# Finding a crystal with a chosen substitution energy among antimony-doped crystals

We want a crystal with a substitution energy of 4.568 eV, give or take 0.200 eV, from a set of 10 antimony-doped crystals. Each candidate gets its own PBE calculation in VASP 6.6.1.

From earlier calculations, we already know the change in volume per atom of every candidate. The table lists them.

| candidate | crystal structure | defect | change in volume (%) |
|---|---|---|---|
| CdSnP2 | R3m | Sb-doped, cell of 28 atoms | 0.66 |
| Ba2ZrNbO6 | Fm-3m | Sb-doped, cell of 40 atoms | 3.12 |
| MgCu4Sn | F-43m | Sb-doped, cell of 24 atoms | 0.45 |
| Mg4SiGeO8 | P3m1 | Sb-doped, cell of 28 atoms | 6.51 |
| TaNb2N3 | P-6m2 | Sb-doped, cell of 24 atoms | 2.06 |
| HfSnS4 | Imma | Sb-doped, cell of 24 atoms | 12.86 |
| MgHg4S5 | R3m | Sb-doped, cell of 30 atoms | 0.82 |
| Mg4P2Se | P4/mmm | Sb-doped, cell of 28 atoms | 1.19 |
| CsBi2 | cubic Laves | Sb-doped, cell of 24 atoms | −0.59 |
| Sc4Ir7Si6 | Im-3m | Sb-doped, cell of 34 atoms | 1.78 |

We can use a trend seen before in antimony-doped crystals: a larger change in volume per atom mostly comes with a higher substitution energy. It points to the next candidate.

Candidate one is Sb-doped CdSnP2, which gives 0.868 eV. That is below the target. A crystal with a larger change in volume per atom should help, so Sb-doped Mg4SiGeO8 (6.51 %) is next, giving 5.448 eV. Since the result is too high, we turn to Sb-doped Ba2ZrNbO6, which has a smaller change in volume per atom (3.12 %). It gives 4.572 eV. That matches 4.568 eV within the tolerance, so this is our crystal.